We want to find the biaxial strain in the (0001) plane at which CaGa2 (P6_3/mmc) has a density of 4.51 g/cm³, give or take 0.01 g/cm³. The runs use PET-OMat-S in UPET. You can choose from -1, 0, +1 and +2 %. Other settings cannot be run.

Running at -1 % first, we obtain 4.66 g/cm³. So far the value is too high, and stretching a crystal usually lowers its density. That points to +1 % as the next setting, and it gives 4.55 g/cm³.

Going by a straight line through the two latest results, the target should be at roughly +1.7 %. So we take +2 %, the nearest available, and obtain 4.49 g/cm³. No available setting meets the target. Neighbouring settings +1 % and +2 % bracket 4.51 g/cm³, yet both results fall outside the tolerance. Of the two, +2 % comes closest at 4.49 g/cm³, and linear interpolation puts the target near +1.7 %.